At what share of In replaced by Al does the lattice parameter c of GaInAs2 (R3m) come to 7.153 Å, within 0.020 Å? I answered this with PBEsol calculations in the unnamed code. It should be said that runs could only be carried out at 0, 33.3, 66.7 and 100 %, and no intermediate settings were considered.

I started at 0 %, which gives 7.219 Å. The first run used the setting at one end of the available range, and the value it gave was too high. This meant that only the settings on one side of it were left to try, so the next run used 33.3 %, which gave 7.115 Å. None of the available settings met the tolerance. The target, 7.153 Å, lies between the results for 0 % and 33.3 %, two neighbouring settings, and 33.3 % comes closest with 7.115 Å. Drawing a straight line between the two results gives an estimate of about 21 % for the target.